Which of 13 crystals of the Cu3Au type has a Fermi velocity of 7.8 ×10⁵ m/s within 0.2 ×10⁵ m/s? Candidates are calculated one after the other with AM05 in VASP 6.6.1. Values of volume per atom for each candidate, from earlier calculations, are listed below.

| candidate | volume per atom (Å³) |
|---|---|
| Mn3Ge | 11.6 |
| Co3Pt | 11.6 |
| YAl3 | 18.7 |
| MnPt3 | 14.4 |
| Au3Pd | 16.2 |
| Ni3Si | 10.3 |
| YPb3 | 27.9 |
| GaNi3 | 10.9 |
| TaCo3 | 11.5 |
| V3Pd | 13.5 |
| Ti3Mn | 15.2 |
| V3Zn | 13.0 |
| YPd3 | 16.7 |

Earlier results for crystals of the Cu3Au type show that those with a larger volume per atom mostly have a higher Fermi velocity. This guides the choice of candidates.

First run: Mn3Ge, with a Fermi velocity of 1.9 ×10⁵ m/s.

The result falls short of the target. The next candidate has a larger volume per atom: YAl3 (18.7 Å³), which gives 7.9 ×10⁵ m/s.

The crystal therefore matches the target, and no further candidates are needed.